At which strain along [001] under uniaxial stress does the density of NiPdGe2 (Pmn2_1) reach 8.80 g/cm³, within 0.01 g/cm³? We answer this with PBEsol calculations in the unnamed code. The available settings are 0, +1.5, +3 and +4.5 %, and no others can be used for a run.

At 0 %, the starting point, the result is 8.86 g/cm³.

The current value is too high, and since stretching a crystal usually lowers its density, we choose +3 % for the next run. It yields 8.79 g/cm³. With this, we are within the tolerance of the target, and no further runs are needed.